## Search over the share of Ni replaced by Co for a specified lattice parameter a in FeNi6Pt (Fm-3m)

At what share of Ni replaced by Co does the lattice parameter a of FeNi6Pt (Fm-3m) reach 7.204 Å, to within 0.001 Å? This is answered with a series of PET-OMat-S calculations in UPET. Calculations can be carried out only at 0, 16.7, 50, 83.3 and 100 %, so any answer is restricted to these settings.

The search begins with a run at 0 %. The result is 7.190 Å. With the first run at the limit of the range giving too low a value, the remaining settings all lie on one side of it. Of these, 50 % is taken next. The result is 7.199 Å.

A linear estimate from the last two results puts the target at roughly 78 %, so the next run is at 83.3 %. It gives 7.204 Å. This lies within the tolerance, so the search ends.